This entry searches 11 crystals of 5 elements for one with a shear modulus of 55.84 GPa, within 2.00 GPa. Each candidate is calculated in turn with r2SCAN+D3(BJ) in the unnamed plane-wave code. Here are the candidates together with their mean nearest-neighbour distance, as found in earlier calculations.

| candidate | mean nearest-neighbour distance (Å) |
|---|---|
| BaSrZn2S2O2 (Amm2) | 2.251 |
| PH2C8SF3 (P-1) | 1.338 |
| HgH4C3NF2 (P-1) | 1.429 |
| ZnGaIn3CdO8 (R3m) | 2.055 |
| Au2C2SN2O (Pm) | 1.447 |
| CuH12C4Br2N20 (P4nc) | 1.235 |
| ZrHfTiGeO8 (P2) | 1.922 |
| BaSrHfTiO6 (Pmm2) | 2.114 |
| Sc3ZnGaCdO8 (R3m) | 2.032 |
| PH2C8OF3 (P-1) | 1.305 |
| Zn3Hg3TeSe3S2 (P31m) | 2.465 |

As a guide, earlier results show that crystals of 5 elements with a larger mean nearest-neighbour distance mostly have a higher shear modulus. First up is HgH4C3NF2, with a result of 8.77 GPa. The value falls short, so the search turns to ZnGaIn3CdO8, whose mean nearest-neighbour distance is larger at 2.055 Å. Its result is 56.20 GPa. The result falls within the tolerance, so this crystal is the answer and no more candidates need checking.